Using PBE in VASP 6.6.1, we work through 12 films with (010) faces, one at a time, in search of an ionisation energy of 4.774 eV within 0.080 eV. Previous calculations already determine the band gap for every candidate, which the table summarises.

```
candidate         crystal structure    film  band gap (eV)
In3SbP2(010)                   Imm2  13.1 Å          0.392
In2Sb2Te5Se(010)                 Cm   6.4 Å          0.725
TaAlN2O(010)                     Cc   9.2 Å          1.313
MgZn3O4(010)                     Cm   6.6 Å          1.780
AlGa2As2P(010)                 Imm2  12.0 Å          1.025
Zn2CdSe2S(010)                   Cm   8.1 Å          1.762
BaSnS2(010)                  P2_1/c   6.2 Å          1.998
ZnBe3TeSe2S(010)                 Cm   7.6 Å          1.944
Al2GaIn2As5(010)                 Cm   4.2 Å          1.716
Al2GaP3(010)                     Cc  11.7 Å          1.224
LiSbSe2(010)                     Cm   5.7 Å          0.779
YSc4N5(010)                    Immm   6.9 Å          0.191
```

The choice follows a trend from earlier results for films with (010) faces: where the band gap is larger, the ionisation energy is mostly higher as well.

The first candidate is MgZn3O4(010), and its ionisation energy comes out as 5.924 eV. To bring the result down, we take a crystal with a smaller band gap, namely LiSbSe2(010) at 0.779 eV. Its result is 5.055 eV. A straight line through the last two results puts the target at a band gap of about 0.455 eV. Of the remaining candidates, In3SbP2(010) comes closest, with 0.392 eV, and gives 4.602 eV. The last two results, joined by a straight line, point to a band gap of about 0.539 eV. Among the candidates left, In2Sb2Te5Se(010) with 0.725 eV is nearest, and its result is 5.033 eV. None of the untried candidates has a band gap between 0.392 eV and 0.725 eV, the range in which the results so far and the search rule place the wanted crystal. The search therefore ends after four runs without finding it. The closest value belongs to In3SbP2(010), at 4.602 eV.